## Adjustment of the volume per atom of LaAlGe (I4_1md) by variation of the pressure

The volume per atom of LaAlGe (I4_1md) is to be brought to 22.68 Å³, within 0.02 Å³, by choice of the pressure. Runs at several settings are calculated with PBEsol in the unnamed code. Runs can be performed at the following settings only: 0, 0.5, 1 and 1.5 GPa.

The first run is made at 0 GPa, and 22.81 Å³ is obtained. It is known that pressure lowers the volume per atom. With the current value too high, the search was therefore moved to 0.5 GPa, which gave 22.67 Å³. The target of 22.68 Å³ is reached within the tolerance. No further settings were tried. About 0.464 GPa is obtained by interpolation as the setting for exactly 22.68 Å³.